## Screening crystals of space group Cm for a target longitudinal speed of sound

Sought here is a crystal among 12 crystals of space group Cm with a longitudinal speed of sound of 8.654 km/s, within 0.200 km/s. Values come from PET-OMat-S in UPET, one candidate at a time. For guidance, the known mean atomic mass of each candidate appears in the following table.

```
candidate,mean atomic mass (u)
Zr2Hf4C5N,81
TiCrCN,31
TiTaNb2O8,45
Al2In4Sb3As3,92
Al5Ga3As5N3,48
GaIn5As6,91
CrW2MoN4,71
Al5InAs3P3,47
Al2PN,25
Mn2TeS,67
MnCdO2,50
Ge2PbTe2Se,114
```

For crystals of space group Cm, a higher mean atomic mass has mostly gone with a lower longitudinal speed of sound in earlier results. The choice is guided by that.

1. The first candidate is Mn2TeS, and its longitudinal speed of sound comes out as 3.484 km/s.
2. Below target, so the search moves to a lower mean atomic mass: Al2PN at 25 u gives 8.702 km/s.

The search ends here, after two runs: this crystal meets the target, 8.654 km/s.